There are 9 crystals with the Heusler structure to choose from, and the goal is a net spin moment per atom of 1.226 μB within 0.040 μB. Candidates are calculated in turn with PBEsol in ABINIT 10.8.3. Earlier calculations give the density of states near the Fermi level for every candidate, listed below.

\begin{tabular}{lr}
\hline
candidate & DOS within 0.2 eV of the Fermi level (states/eV per atom) \\
\hline
ZnCo2Ge & 0.6 \\
VBeFe2 & 0.8 \\
AlCo2Ru & 0.8 \\
Co2MoGe & 1.7 \\
MnCo2Si & 0.3 \\
MnAg2Sn & 0.3 \\
HfVFe2 & 0.9 \\
MnRh2Sn & 0.5 \\
MnNi2Sn & 0.7 \\
\hline
\end{tabular}

Among crystals with the Heusler structure, a higher density of states near the Fermi level has mostly gone with a smaller net spin moment per atom in earlier results, so the next candidate is chosen accordingly.

The search begins with ZnCo2Ge, which gives 0.051 μB.

That is too low, so the next pick has a lower density of states near the Fermi level: MnCo2Si, with 0.3 states/eV per atom. It gives 1.250 μB.

That result is within the tolerance of the target, so this is the crystal the search was after.